## Search over pressure for a target mean nearest-neighbour distance in Zn2CdHgS4 (P3m1)

We search for the pressure at which the mean nearest-neighbour distance of Zn2CdHgS4 (P3m1) reaches 2.35 Å within 0.01 Å, computing each run with MACE-MPA-0 in MACE. Runs are possible only at 0, 2, 4, 6 and 8 GPa, and the search therefore stays within this set.

We start at 4 GPa and obtain 2.39 Å. So far the value is too high. We know that pressure usually brings the atoms closer together. The next run therefore uses 8 GPa and returns 2.35 Å. This is close enough to the target of 2.35 Å, and the protocol ends after two runs.